GeSe (single layer): the share of Se replaced by S required for a given mean nearest-neighbour distance

The share of Se replaced by S at which the mean nearest-neighbour distance of GeSe (single layer) reaches 2.487 Å, within 0.008 Å, was determined by calculations with PET-OMAD-S in UPET. The settings at which runs are possible are limited to 0, 25, 50, 75 and 100 %.

At 0 %, the first run gave 2.509 Å.
Since the first run already used an extreme setting and its value came out too high, the search could only continue in one direction. The next run was made at 50 %, which gave 2.436 Å.
From a straight line through the last two runs, the target is expected at about 15 %. The closest available setting is 25 %, and it gave 2.469 Å.
Neither 0 % nor 25 % gives a result within the tolerance, although the target of 2.487 Å lies between their results and no available setting lies between them. The closest value, 2.469 Å, was obtained with 25 %. The target would be reached at about 14 % on a straight line between the two.